# Search for a target isotopically pure lattice thermal conductivity at 300 K among crystals that contain zinc

Using PET-OMAD-S+D3(BJ) in UPET 0.3.1, I went through 12 crystals that contain zinc one at a time to find one with an isotopically pure lattice thermal conductivity at 300 K of 10.3 W/(m K), allowing 1.0 W/(m K). For each candidate, the Debye temperature from earlier calculations is shown in the table.

```
candidate   structure  elastic Debye temperature (K)
Zn5Te2Se2S        R3m                          254.1
Zn2SiGeSb4        I-4                          246.7
MgZnHgS3         P3m1                          236.8
ZnO          wurtzite                          370.7
Zn3Te2Se         Imm2                          232.7
ZnBeS2         Pmc2_1                          467.8
MgZn5S6          Pmm2                          339.5
MgZn5Te6         Pmm2                          210.9
Zn2SiGeAs4        I-4                          334.8
MgZnSe2        P6_3mc                          237.6
Zn2SiGeP4         I-4                          446.7
MgZn5Se6         Pmm2                          260.0
```

Among crystals that contain zinc, earlier results showed Debye temperature and isotopically pure lattice thermal conductivity at 300 K mostly rising together: a higher Debye temperature usually meant a higher isotopically pure lattice thermal conductivity at 300 K. This guided the choice. The first candidate was MgZnHgS3, and its isotopically pure lattice thermal conductivity at 300 K came out as 1.7 W/(m K). Since the value was too low, I went for MgZn5Se6, with a higher Debye temperature of 260.0 K. It came out at 11.0 W/(m K). That matched the target of 10.3 W/(m K) within the tolerance, which made this crystal the answer.